**The biaxial strain in the (001) plane at which SrHF (half-Heusler) attains a prescribed minimum optical phonon frequency**

For SrHF (half-Heusler), the biaxial strain in the (001) plane is to be found at which the minimum optical phonon frequency equals 211.5 cm⁻¹ within 1.0 cm⁻¹. To this end, a series of calculations is performed in VASP with PBEsol. Runs were possible at -1.5, -0.75, 0, +0.75 and +1.5 % only, and the discussion below is confined to these settings.

The first calculation, at 0 %, gives 221.7 cm⁻¹.
The result is too high. Since one run alone does not indicate the direction in which to proceed, a further calculation follows at +1.5 %, which yields 211.2 cm⁻¹.
This is sufficiently close to the target value of 211.5 cm⁻¹, and the search ends here.